Biaxial strain in the (100) plane needed for a chosen volume per atom in NaLiMg2F6 (Amm2)

The volume per atom of NaLiMg2F6 (Amm2) should come to 10.079 Å³, within 0.030 Å³. I search over the biaxial strain in the (100) plane, with PBEsol+D3 in SIESTA. Only -2, -1, 0, +1 and +2 % can be computed, so I stay with those.

First run, at 0 %: 10.415 Å³. Current result: too high. Because stretching a crystal usually gives it more volume, the next setting is -1 %. It gives 10.247 Å³. The last two points, joined by a straight line, put the target near -2.0 %. Closest available: -2 %. It gives 10.092 Å³. This is close enough to 10.079 Å³. The search ends after three runs.